Problem: find the biaxial strain in the (11-20) plane for which the calculated density of GeSnSe2 (R-3m) lies within 0.020 g/cm³ of 5.529 g/cm³. Method: PBE, in VASP. Only the following settings are available for runs: -3, -1.5, 0, +1.5 and +3 %.

The first run, at 0 %, gives 5.753 g/cm³. Our current result is too high. We know that stretching a crystal usually lowers its density, and this tells us to move to +1.5 %. There the value is 5.636 g/cm³. The linear estimate from the last two runs is about +2.9 %. The nearest setting we can use is +3 %, and it yields 5.523 g/cm³. The value falls within the tolerance, so no further runs are needed. In all, the search took three runs.